The aim is to find, among 8 crystals of space group P6_3/mmc that contain tin, one with an elastic constant C33 of 68.97 GPa within 8.00 GPa. Candidates are calculated one after the other with PET-OMat-S in UPET.

Earlier calculations give the mean nearest-neighbour distance for every candidate, as shown in the following table.

```
candidate	mean nearest-neighbour distance (Å)
Ti2AlSn	2.86
Mg3Sn	3.17
Na2LiSn	3.11
Mg2PtSn	2.72
Pt2Sn3	2.76
La2Sn	3.34
Cr3Sn	2.46
Ni2Sn	2.53
```

For crystals of space group P6_3/mmc that contain tin, earlier results indicate that the elastic constant C33 is mostly lower where the mean nearest-neighbour distance is larger. The choice of candidates follows this.

For the first candidate, Ti2AlSn, the elastic constant C33 comes out as 157.76 GPa. The value is too high, so we turn to Mg3Sn, whose mean nearest-neighbour distance is larger at 3.17 Å. Its result is 66.38 GPa. The crystal matches the target value 68.97 GPa within the tolerance, which ends the search.